Searching among single layers for a crystal with a given effective hole mass

I want to find, among 8 single layers, one with an effective hole mass of 1.38 mₑ within 0.04 mₑ. Each candidate is calculated separately with LDA in CP2K. Here is the band gap of each candidate as known from earlier calculations.

| candidate | band gap (eV) |
|---|---|
| Mg2ZnCl6 | 5.200 |
| SbI3 | 2.134 |
| Ge4TeSe3 | 0.793 |
| Zr3Se2S4 | 0.588 |
| TiGeO3 | 1.647 |
| Sc2SnTe4 | 0.418 |
| ZnCdBr2Cl2 | 3.505 |
| Sn3Se4S2 | 0.789 |

Among single layers, a larger band gap has mostly gone with a larger effective hole mass in earlier results, and this guides my choice. The first candidate is SbI3. Its effective hole mass is 1.07 mₑ. To bring the value up I need a larger band gap, so I calculate ZnCdBr2Cl2 (3.505 eV) and find 0.81 mₑ. With ZnCdBr2Cl2 I went further from the target, contrary to the rule of thumb. The band gap alone does not decide the matter, and I go on. Since that falls short, I pick Mg2ZnCl6, with the larger band gap of 5.200 eV. Its result is 1.38 mₑ. With this I have found the crystal for the target of 1.38 mₑ after three runs.